### Reaching a set surface energy in RuSi (CsCl type) by varying the thickness of a film with (110) faces

Goal: find the thickness of a film with (110) faces at which RuSi (CsCl type) has a surface energy of 1.787 J/m² (±0.010 J/m²). All runs used PBE in VASP. Runs are only available at 4.2, 8.3, 12.5 and 16.6 Å.

At 12.5 Å the result is 1.593 J/m². That falls short, and the direction isn't clear from one run. At 8.3 Å I get 1.647 J/m². That moved the right way but too little. At 4.2 Å I get 1.781 J/m². That is close enough, so the search stops after three runs.